### Ga3AlAs4 (P-43m): mean nearest-neighbour distance against pressure

Which pressure brings the mean nearest-neighbour distance of Ga3AlAs4 (P-43m) to 2.4318 Å? We accept results within 0.0030 Å. Each run is done with the unnamed code at the r2SCAN level. Runs are only possible at 0, 2, 4 and 6 GPa.

Starting point: 0 GPa. This gives 2.4542 Å. The search stands at a value that is too high. It is known that pressure usually brings the atoms closer together. Following that, the next setting is 4 GPa. It gives 2.4149 Å. Drawing a straight line through the last two results gives about 2.3 GPa. The next run is at 2 GPa, the nearest option. The result is 2.4335 Å. That is within the tolerance of the target. The search ends here.